Using VASP 6.6.1 with PBEsol, we search for the biaxial strain in the (001) plane at which the mean nearest-neighbour distance of GaAl3N4 (C2/m) equals 1.910 Å, allowing 0.001 Å. Runs can be performed at -2, -1, 0, +1 and +2 %, but not at any intermediate setting.

Starting at 0 %, we obtain 1.903 Å. Given that stretching a crystal usually moves its atoms apart, we step from a result that is too low to +1 %. There we find 1.907 Å.

Drawing a straight line through the latest two points puts the target near +1.7 %. At +2 %, the closest setting, the result is 1.910 Å. This is within the tolerance, so the search ends here after three runs.